To find which of 8 crystals of space group I4/mcm that contain iron reaches a formation energy of -0.15 eV/atom, to within 0.01 eV/atom, the candidates go through PET-OMat-S calculations in UPET one at a time. The following table lists the mean nearest-neighbour distance of the candidates, known from earlier calculations.

```
candidate  mean nearest-neighbour distance (Å)
Fe2B                                    2.1454
Zr2Fe                                   2.7112
CrFe4SiB2                               2.1166
Fe5SnB2                                 2.1252
FeSb2                                   2.8068
Fe5GeB2                                 2.1140
MnFe4SiB2                               2.1086
Fe5SiB2                                 2.1025
```

The search is guided by earlier results for crystals of space group I4/mcm that contain iron, in which a larger mean nearest-neighbour distance usually came with a higher formation energy.

1. For Fe2B, the first candidate, the result is -0.31 eV/atom.
2. The result is too low. Aiming higher, we pick a candidate with a larger mean nearest-neighbour distance, namely Zr2Fe with 2.7112 Å, and obtain -0.14 eV/atom.

This crystal meets the target, and the search stops here.